Among 8 crystals of space group I-42m, we look for one whose mean nearest-neighbour distance comes to 2.4671 Å within 0.0200 Å, calculating the mean nearest-neighbour distance with PBEsol in VASP 6.6.1 for one candidate after another. Each candidate's mean atomic mass is known beforehand, as the following table shows.

```
candidate,mean atomic mass (u)
InCd2CuSe4,89.88
Mn2GaAgSe4,75.42
Ag2HgSnTe4,130.68
ScHf2AgO6,60.58
Ba6SiGeO10,60.26
GaInCu2S4,54.98
Nb3P,77.42
Li2GePbS4,52.74
```

Previous calculations on crystals of space group I-42m indicate that the mean nearest-neighbour distance is mostly larger where the mean atomic mass is higher. This relation, limited to crystals of space group I-42m, is used to choose the next candidate.

The search starts with InCd2CuSe4, and the result is 2.4889 Å. Being too high, this points towards a lower mean atomic mass. The candidate Mn2GaAgSe4, with a mean atomic mass of 75.42 u, gives 2.4667 Å. That agrees with 2.4671 Å within the tolerance, so this crystal is the one we were looking for.